# Screening crystals that contain niobium for a target density

We look for a crystal with a density of 8.69 g/cm³, within 0.20 g/cm³, among 12 crystals that contain niobium. Each candidate is calculated separately with TPSS, using VASP.

The mean atomic mass of each candidate is known beforehand and appears in the table below.

```
candidate           mean atomic mass (u)
Ti2NbGe6 (C222)                    69.38
NbRu (CsCl type)                   96.99
Nb3Pt (Pm-3n)                     118.45
NbWCN (Pmma)                       75.69
YNbO4 (P2_1)                       40.97
NbMo3 (Cu3Au type)                 95.19
NbRu3Si2 (P4/mmm)                  75.38
Ti3NbCo12 (Cmmm)                   58.98
Sr2TiNbO6 (P4/mmm)                 41.20
Ti2Nb2CN3 (Cmmm)                   41.95
TiNbVN3 (Imm2)                     38.96
KCaNbWO6 (F-43m)                   45.19
```

Earlier results for crystals that contain niobium show that those with a higher mean atomic mass mostly have a higher density. This trend guides the choice of the next candidate. For NbWCN, the first candidate, the result is 11.81 g/cm³. As the result exceeds the target, we turn to a crystal with a lower mean atomic mass, namely TiNbVN3 (38.96 u), which yields 6.54 g/cm³. A straight line through the last two results puts the target at a mean atomic mass of about 53.94 u. Of the candidates left, Ti3NbCo12 (58.98 u) comes nearest, and it gave 8.68 g/cm³. This crystal is therefore the one that was looked for, and the search ends here.